We search for the pressure that brings the lattice parameter a of Ga2AsP (P3m1) to 3.9250 Å. The tolerance is 0.0050 Å. All runs use PBE in GPAW. Calculations can be done for 0, 1.5, 3 and 4.5 GPa and for no other setting.

We start at 1.5 GPa. The result is 3.9583 Å. The value so far is too high. We know that pressure usually shortens the lattice parameters. This points to 3 GPa as the next setting. It gives 3.9333 Å. The last change was in the right direction. It was too small, so 4.5 GPa comes next. It yields 3.9103 Å. The search ends without a match. Settings 3 GPa and 4.5 GPa are neighbours, and 3.9250 Å falls between their results. Neither lies within the tolerance. Closest is 3 GPa, which gives 3.9333 Å. Interpolating between the two results gives about 3.5 GPa.

Here are the runs described above, listed in the order made.

| pressure (GPa) | a (Å) |
|---|---|
| 1.5 | 3.9583 |
| 3 | 3.9333 |
| 4.5 | 3.9103 |